## Matching a surface energy specification within films that contain tungsten

Question: which of 11 films that contain tungsten has a surface energy of 3.26 J/m², within 0.07 J/m²? The surface energy is calculated for one candidate at a time with PBEsol in VASP 6.6.1.

Earlier calculations give the mean nearest-neighbour distance for every candidate, as listed below.

| candidate | crystal structure | film | mean nearest-neighbour distance (Å) |
|---|---|---|---|
| ZrWN2(11-20) | P-6m2 | 3.6 Å | 2.04 |
| FeW3(110) | Fm-3m | 4.4 Å | 2.48 |
| WMoN2(11-20) | P-6m2 | 4.3 Å | 2.07 |
| TiAlW(001) | Fmm2 | 7.0 Å | 2.65 |
| WMo2(001) | Fmmm | 20.2 Å | 2.68 |
| CuPt2W(110) | P4/mmm | 7.8 Å | 2.64 |
| RuWO4(010) | Cmmm | 6.8 Å | 1.94 |
| Ta2W3Mo(010) | Cmm2 | 6.8 Å | 2.70 |
| W2MoN3(11-20) | P-6m2 | 5.7 Å | 2.08 |
| NbWSi4(100) | C2/m | 8.0 Å | 2.55 |
| WMo3(010) | Cmmm | 6.7 Å | 2.65 |

As earlier results for films that contain tungsten show, a larger mean nearest-neighbour distance usually means a higher surface energy. Candidates are chosen with this in mind.

The first candidate is WMo2(001), and its surface energy comes out as 3.17 J/m². The value is below target. A larger mean nearest-neighbour distance should help, so Ta2W3Mo(010) (mean nearest-neighbour distance 2.70 Å) was run next and gives 3.24 J/m². Since this crystal fits, the search stops after two runs.